From 15 films that contain nitrogen, a crystal with an ionisation energy of 5.75 eV, within 0.09 eV, is to be found. Candidates are calculated singly with PBEsol in Quantum ESPRESSO. Earlier calculations give the following values of band gap for the candidates.

| candidate | crystal structure | film | band gap (eV) |
|---|---|---|---|
| Al2GaIn3N6(010) | Cm | 14.9 Å | 0.727 |
| SiGeN2O(010) | Cc | 5.6 Å | 2.069 |
| Sc5Al3In2N10(11-20) | – | 8 Å, In at the surface | 0.263 |
| Ga3As2N(100) | Imm2 | 7.5 Å | 1.291 |
| Al2PN(11-20) | P3m1 | 3.5 Å | 2.596 |
| Al5AsP2N2(11-20) | R3m | 7.1 Å | 1.311 |
| Na3PN2O6(010) | Imm2 | 10.5 Å | 2.376 |
| ScGaN2(11-20) | P3m1 | 10.1 Å | 1.952 |
| ScAlIn2N4(110) | – | 9 Å, Al at the surface | 0.202 |
| YScIn2N4(11-20) | R-3m | 6.7 Å | 0.295 |
| ScInN2(010) | Pmmn | 4.6 Å | 1.313 |
| Sc4GaN5(110) | C2/m | 5.9 Å | 1.090 |
| YSc2InN4(010) | C2/m | 8.2 Å | 0.698 |
| Y2ScInN4(110) | P4mm | 4.7 Å | 0.873 |
| SrZnNF(100) | P4/nmm | 3.7 Å | 0.965 |

Earlier results for films that contain nitrogen show that those with a larger band gap mostly have a higher ionisation energy. This is used to guide the choice of candidates.

1. The search starts with SrZnNF(100), for which 3.10 eV is obtained.
2. Since the value is too low, Al2PN(11-20) is calculated next for its larger band gap of 2.596 eV. The result is 5.77 eV.

Al2PN(11-20) meets the target of 5.75 eV with 5.77 eV, after two runs.